The aim is to find, among 9 point defects in crystals that contain calcium, a crystal whose change in volume per atom is 2.6 % to within 0.2 %. The change in volume per atom was computed with PBEsol in Quantum ESPRESSO, one candidate at a time.

The following table lists the distance to the site's neighbours of each candidate, taken from earlier calculations.

| candidate | crystal structure | defect | mean distance to neighbours (Å) |
|---|---|---|---|
| CaTiO3 | Pnma | S-doped, cell of 40 atoms | 2.2679 |
| CaZn3O4 | Amm2 | 25% N | 2.0620 |
| Ca4Te3Se | Pm-3m | Y-doped, cell of 32 atoms | 3.0230 |
| CaGaN | P4/nmm | C-doped, cell of 24 atoms | 1.8610 |
| CaLaCd2 | Heusler | 25% Sc | 3.1627 |
| CaS | rock salt | 6.25% P | 2.8482 |
| Ca2N | R-3m | 14.3% C | 2.4546 |
| CaSiSnO5 | C2/c | Nb-doped, cell of 32 atoms | 1.8507 |
| Ca6PtO8 | Fm-3m | S-doped, cell of 60 atoms | 2.5158 |

In earlier results for point defects in crystals that contain calcium, the distance to the site's neighbours and the change in volume per atom mostly move in opposite directions, so that a larger distance to the site's neighbours goes with a smaller change in volume per atom. We use this to pick candidates.

For the first candidate, S-doped CaTiO3, the calculation yields a change in volume per atom of 3.9 %.

Too high a value calls for a larger distance to the site's neighbours. The next candidate is S-doped Ca6PtO8, at 2.5158 Å, and it gives 2.5 %.

The search is complete: this is the crystal being looked for.